Finding the pressure that gives LiInO (C2/m) the wanted lattice parameter c

At what pressure does LiInO (C2/m) reach a lattice parameter c of 8.423 Å, within 0.010 Å? To find out, I run calculations with r2SCAN in the unnamed code. The setup allows runs at 0, 2, 4 and 8 GPa, with no settings in between or beyond these.

Starting at 8 GPa, the calculation gives 8.302 Å. So far the result is too low. It is known that pressure usually shortens the lattice parameters. That points to 4 GPa as the next setting, and it gives 8.426 Å. The target of 8.423 Å is now met within the tolerance, so the search ends after two runs. An interpolation between runs gives about 4.10 GPa for exactly 8.423 Å.